I ask which of 10 crystals of space group I-4 has a Debye temperature of 158.21 K, within 8.00 K, and calculate the Debye temperature for one candidate at a time with r2SCAN in VASP. Known beforehand is the mean atomic mass of each candidate. It is listed here.

```
candidate,mean atomic mass (u)
GaInCdSiAs4,78.1
Mg2SiGeAs4,56.1
BaSrAgSbO6,55.1
In2CdTe4,121.8
GaPO4,27.4
AlAsO4,27.7
CdCuAgSiSe4,78.5
CaMgInAgSe4,75.4
BPO4,17.6
GaInCu2Se4,78.4
```

For crystals of space group I-4, earlier results show that a lower Debye temperature mostly comes with a higher mean atomic mass. This guides my choice among the candidates.

I start with BPO4 and obtain 722.34 K. Too high. I therefore pick In2CdTe4, whose mean atomic mass is higher at 121.8 u, and obtain 158.88 K. With this result the crystal matches the target, and I stop.